One at a time, 10 crystals that contain gallium are calculated with r2SCAN in VASP until one has a bulk modulus of 74.08 GPa, within 6.00 GPa.

Values of formation energy for the candidates come from earlier calculations and are given below.

```json
[
  {"candidate": "AlGaIn2Sb4", "structure": "P-4m2", "formation energy (eV/atom)": -0.229},
  {"candidate": "GaIn3H12", "structure": "R-3m", "formation energy (eV/atom)": 0.258},
  {"candidate": "Sc2GaN3", "structure": "I4/mmm", "formation energy (eV/atom)": -1.489},
  {"candidate": "Ga3SbP2", "structure": "P3m1", "formation energy (eV/atom)": -0.343},
  {"candidate": "Mg2Al3GaO8", "structure": "R-3m", "formation energy (eV/atom)": -3.086},
  {"candidate": "AlGaIn2As4", "structure": "P-4m2", "formation energy (eV/atom)": -0.449},
  {"candidate": "Ga4Si2SeS", "structure": "I-4", "formation energy (eV/atom)": -0.320},
  {"candidate": "GaSb", "structure": "R-3m", "formation energy (eV/atom)": -0.149},
  {"candidate": "Ga4As3P", "structure": "Pmm2", "formation energy (eV/atom)": -0.470},
  {"candidate": "Ga3AsP2", "structure": "Imm2", "formation energy (eV/atom)": -0.496}
]
```

Earlier results suggest a rule for crystals that contain gallium. Those with a higher formation energy mostly show a lower bulk modulus, and the next candidate is picked accordingly.

The first candidate is GaIn3H12, with a bulk modulus of 29.95 GPa. Since the value is too low, AlGaIn2As4 is chosen for its lower formation energy of -0.449 eV/atom. Its result is 66.23 GPa. Linear estimate from the last two results: a formation energy of about -0.602 eV/atom. The closest remaining candidate is Ga3AsP2, at -0.496 eV/atom. It gives 84.18 GPa. That is too high, so next comes a crystal with a higher formation energy: Ga4As3P, at -0.470 eV/atom. It gives 76.56 GPa. The crystal matches the target of 74.08 GPa, so no further crystals need checking.